## Finding a crystal with a chosen formation energy among crystals that contain magnesium

Among 13 crystals that contain magnesium, one with a formation energy of −1.7730 eV/atom is wanted, to within 0.0900 eV/atom. The formation energy is obtained for each candidate in turn with PBEsol, using VASP. The following table lists the volume per atom of the candidates, drawn from calculations carried out earlier.

```
candidate           volume per atom (Å³)
CaMgC2O6 (R-3)                    10.624
MgSc4CdS8 (F-43m)                 21.468
MgZnCd2Te4 (Pm)                   32.386
Mg3Sn2O7 (Cmc2_1)                 11.098
Mg2ZnHgSe4 (P4mm)                 21.352
Mg2ZrSnO6 (Fm-3m)                 13.081
Mg2Zn2Te2SeS (Pm)                 26.262
NaLaMg4Sb4 (P2/m)                 28.532
LiMg3Au2 (P-3m1)                  17.292
Mg3B2O6 (Pnnm)                     9.275
Na2Mg5Sn3 (I4/mmm)                25.462
Ca3MgO4 (Pmmm)                    12.639
Mg2ZrPbO6 (Fm-3m)                 13.929
```

Among crystals that contain magnesium, a larger volume per atom has mostly gone with a higher formation energy in earlier results, and the choice of candidates is guided by this. The first candidate is Mg2ZnHgSe4, with a formation energy of −0.7160 eV/atom. The result is above the target, which points to a crystal with a smaller volume per atom. Ca3MgO4, whose volume per atom is 12.639 Å³, gives −2.9320 eV/atom. A linear estimate based on the last two results puts the required volume per atom at about 17.196 Å³. The nearest candidate left is LiMg3Au2, with 17.292 Å³, and the calculation gives −0.5343 eV/atom. A linear estimate from the last two results places the target at a volume per atom of about 14.888 Å³. The nearest remaining candidate is Mg2ZrPbO6, at 13.929 Å³, which yields −1.7610 eV/atom. This crystal matches the target within the tolerance and is the one sought.